This search goes through 11 crystals of four elements looking for a density of 6.4 g/cm³ (tolerance 0.1 g/cm³). Each candidate is calculated on its own, using MACE-MPA-0 in MACE.

We already have the mean atomic mass for all candidates, listed here:

```
candidate    structure  mean atomic mass (u)
Na2Li2SeO          R3m                    26
BaZr2SnO6        I-42m                    53
YSc2In2N5          R3m                    48
CdHg6Te5Se2        R3m                   151
ZrHfSiGe        P4/mmm                    93
Ca3In3CdPb        R-3m                    98
TaNb2CN2          Immm                    68
ScMn2SbO6        Fm-3m                    37
MgZn2HgO4           Pm                    52
SrNbAl2O6          R32                    33
HfTi2RuO8         C2/m                    42
```

In earlier results for crystals of four elements, those with a higher mean atomic mass mostly showed a higher density. So we lean on the mean atomic mass when choosing.

1. First candidate: TaNb2CN2, with a density of 10.1 g/cm³.
2. The last result is above the target, so the search moves to a lower mean atomic mass. Na2Li2SeO, with 26 u, gives 2.5 g/cm³.
3. A straight line through the last two results puts the target at a mean atomic mass of about 48 u. Of those left, YSc2In2N5 (48 u) is closest, and it gives 6.2 g/cm³.
4. The linear estimate points to a mean atomic mass of about 49 u. Closest among the rest is MgZn2HgO4, with 52 u. Result: 6.4 g/cm³.

So this crystal is the one the search was after. Done after four runs.